Out of 14 crystals that contain aluminium, which has a transverse speed of sound of 3.691 km/s, within 0.100 km/s? I computed candidates one after another with PBEsol in the unnamed code.

The table gives the mean atomic mass, known beforehand for all candidates.

```
candidate	structure	mean atomic mass (u)
AlGa3InP5	R3m	51
AlN	wurtzite	20
AlWCN	P3m1	59
Mg3Al	Cu3Au type	25
Y3ScAl4In4N12	P3m1	44
Zr4AlSiN2	P-6m2	56
Al3NiCu2	P-3m1	44
TiAl4Mo	Amm2	42
Al3GaCd4As4S4	R3m	64
Al4GaB7N12	P3m1	18
Hf3AlN	Cmcm	115
Li2ZnAl	Pmma	27
Al3CuRu2	P4/mmm	58
Al2CuPSe2	I-4m2	51
```

Earlier results for crystals that contain aluminium show that a higher mean atomic mass mostly goes with a lower transverse speed of sound, which guides the choice here.

1. First up: TiAl4Mo, giving 3.562 km/s.
2. Too low. A lower mean atomic mass should help, so the next candidate is Li2ZnAl, with a mean atomic mass of 27 u. It gives 3.739 km/s.

That is the one, so no further candidates need to be checked.